### A search among crystals that contain germanium for a given effective hole mass

The effective hole mass of 9 crystals that contain germanium is not yet known. One with 2.114 mₑ, within 0.070 mₑ, is wanted. They are calculated one at a time with LDA in GPAW. The candidates and their minimum direct gaps from earlier calculations are listed in the table.

| candidate | structure | minimum direct gap (eV) |
|---|---|---|
| HfSiGePbO8 | P-1 | 1.387 |
| TiPtGe | half-Heusler | 1.811 |
| ZrGe2SnO6 | P4/mmm | 1.684 |
| HfGeO4 | I-4m2 | 3.499 |
| Hf2SiGeO8 | C2/m | 1.585 |
| HfSiGe2O8 | Cmm2 | 2.401 |
| Al4GeSb2Se | I-42m | 0.689 |
| ZrPtGe | half-Heusler | 1.852 |
| TiPdGe | half-Heusler | 1.542 |

For crystals that contain germanium, earlier results link minimum direct gap and effective hole mass. A larger minimum direct gap usually comes with a larger effective hole mass. The next candidate is chosen on this basis.

ZrPtGe goes first and gives 0.404 mₑ. That is too low. The next candidate has a larger minimum direct gap. It is HfGeO4, at 3.499 eV, and it gives 3.786 mₑ. By a straight line through the last two results, the target lies near a minimum direct gap of 2.685 eV. HfSiGe2O8 comes closest among the rest (2.401 eV) and gives 1.555 mₑ. After three runs, the search stops here. The wanted crystal should have a minimum direct gap from 2.401 eV to 3.499 eV. This follows from the results so far and the search rule. No remaining candidate lies in that window. The closest result was for HfSiGe2O8, with 1.555 mₑ.